The share of Ge replaced by Sn at which SiGe3O8 (Pmmm) attains a prescribed lattice parameter c

For SiGe3O8 (Pmmm), the share of Ge replaced by Sn is to be found at which the lattice parameter c equals 6.2312 Å within 0.0200 Å. To this end, a series of calculations is performed in MACE with MACE-MPA-0+D3(BJ). Runs were possible at 0, 33.3, 66.7 and 100 % only, and the discussion below is confined to these settings.

The search begins at 66.7 %, where the result is 6.5400 Å. The result is too high. Since one run alone does not indicate the direction in which to proceed, a further calculation follows at 0 %, which yields 6.2272 Å. The deviation from the target is within the tolerance. The search is accordingly complete after two runs. An interpolation between the runs places the exact value of 6.2312 Å at approximately 0.9 %.